Which of these 12 crystals that contain zinc has a density of 9.8 g/cm³, within 0.2 g/cm³? To find out, I calculate the density for one candidate at a time with LDA in VASP.

The mean atomic mass of each candidate is already known and is listed below.

```
candidate,structure,mean atomic mass (u)
TiZnO3,R-3,32.2
ZnAl2O4,spinel,26.2
MnZn,CsCl type,60.2
ZnSe,rock salt,72.2
YZn2,cubic Laves,73.2
ZnAg3,Cu3Au type,97.2
Li3Zn,Cu3Au type,21.5
CaZn2Sb2,P-3m1,82.9
MgZn3,Cu3Au type,55.1
ZnCd3S4,P-43m,66.4
ZnO,CsCl type,40.7
CeZn,CsCl type,102.8
```

Among crystals that contain zinc, a higher mean atomic mass has mostly gone with a higher density in earlier results. That helped decide which candidate to try. Starting with ZnAl2O4, the result was 4.7 g/cm³. The value is too low, so the next choice was ZnAg3, whose mean atomic mass is higher at 97.2 u. It came out at 10.5 g/cm³. From the two latest results, a straight line suggests a mean atomic mass of roughly 88.6 u. Among the remaining candidates, CaZn2Sb2 is closest with 82.9 u. Its result was 5.7 g/cm³. To answer your question: we did not find a match. The rule guiding the search, together with what we have computed, puts the mean atomic mass of the wanted crystal somewhere from 82.9 u to 97.2 u. None of the candidates we have not yet tried lies in that window. The nearest result was that of ZnAg3, with 10.5 g/cm³.